Adjusting the strain along [0001] under uniaxial stress to set the volume per atom of SiC (P6_3mc)

The question was at which strain along [0001] under uniaxial stress the volume per atom of SiC (P6_3mc) would reach 10.49 Å³, within 0.01 Å³. Calculations with PET-OMat-S in UPET were used to answer it. Only the settings -0.5, 0, +0.5 and +1 % were open to calculation.

A first run was made at −0.5 %. It gave 10.45 Å³. So far the result had been too low. It is known that stretching a crystal usually gives it more volume. The search therefore moved to +0.5 %, and this gave 10.54 Å³. A straight line through the two most recent runs met the target at roughly −0.06 %. Since 0 % was the nearest available setting, it was taken next. It gave 10.49 Å³. With this value inside the tolerance, the search was complete after three runs.